Search among crystals that contain lead for a target volume per atom

Using AM05 in VASP 6.6.1, calculate the volume per atom of 11 crystals that contain lead one by one until one comes to 10.7 Å³ within 0.6 Å³.

The table gives the mean atomic mass of every candidate, already known before the search.

| candidate | mean atomic mass (u) |
|---|---|
| Li4ZrPbO6 (C2) | 35 |
| Pb2SeS (R-3m) | 131 |
| TiTaPb2O6 (P4/mmm) | 74 |
| LiGePb (P6_3/mmc) | 96 |
| SrPbPBr (Pmm2) | 101 |
| TiNbPb2O6 (P4/mmm) | 65 |
| Cd3Pb3B2C2 (P-6m2) | 100 |
| ScNbPb2O6 (Amm2) | 65 |
| LaPbP (P-6m2) | 126 |
| ScPb2BiO6 (Fm-3m) | 76 |
| Cd2PbSe2S (P-3m1) | 104 |

Past results for crystals that contain lead: where the mean atomic mass is higher, the volume per atom is mostly larger too. Choosing candidates on that basis.

The first crystal calculated is ScPb2BiO6, giving 14.1 Å³.

That is above the target. Moved to a lower mean atomic mass with TiNbPb2O6, at 65 u. Result: 12.7 Å³.

The value is too high, so the next pick has a lower mean atomic mass. Li4ZrPbO6, with 35 u, gives 10.4 Å³.

Li4ZrPbO6 gives 10.4 Å³, close enough to 10.7 Å³. Stopping here, three runs in all.